### Search among crystals that contain aluminium for a target formation energy

This search determines which of 14 crystals that contain aluminium reaches a formation energy of -0.869 eV/atom within 0.020 eV/atom. The formation energy is obtained with PBEsol in VASP, for one candidate per run. Known values of mean atomic mass for all candidates:

```
candidate             mean atomic mass (u)
Al6Ni3PtRu2 (Cm)                     61.27
TiTaAlC (P-3m1)                      66.95
AlGa3In8P12 (P1)                     63.60
Al2B2PN3 (Pm)                        18.57
Al8Sb3AsP4 (R3m)                     48.75
AlIn3As4 (P3m1)                      83.89
AlWN2 (P-3m1)                        59.71
AlIn4P5 (I-4m2)                      64.11
Al2Au (antifluorite)                 83.64
Al2Ga5As6P (R3m)                     63.08
Sc3AlC (Pm-3m)                       34.77
Sr2AlInSn2 (P6_3mc)                  92.41
Al2GaInSe6 (Cm)                      71.23
Al5GaN6 (P3m1)                       24.06
```

For crystals that contain aluminium, earlier results indicate that mean atomic mass and formation energy mostly rise together: a higher mean atomic mass goes with a higher formation energy. This relation is used to select candidates.

For AlIn3As4, the first crystal calculated, the formation energy comes out as -0.226 eV/atom. To lower the result, Al8Sb3AsP4 is chosen, whose mean atomic mass is lower (48.75 u). Its value is -0.309 eV/atom. Since the value exceeds the target, the search moves to a lower mean atomic mass. Al2B2PN3, at 18.57 u, gives -0.877 eV/atom. This is the crystal that was looked for. No further candidates are examined.